### Adjusting the biaxial strain in the (100) plane to obtain a target strain normal to the plane for W4Se5S3 (Cm)

We searched for the biaxial strain in the (100) plane that brought the strain normal to the plane of W4Se5S3 (Cm) to 0.39 %, within 0.04 %, using GFN1-xTB calculations performed with tblite. The grid of settings comprised -1.5, -0.75, +0.75 and +1.5 % only.

At +1.5 %, the initial calculation yielded -0.46 %. The result was too low. It is known that a crystal that is stretched in a plane usually gets thinner across it. The search therefore moved to +0.75 %, and this run gave -0.22 %. The straight line through the previous two runs crossed the target at about -1.16 %. At -1.5 %, the setting nearest to this, the value was 0.41 %. With this result inside the tolerance, the search ended.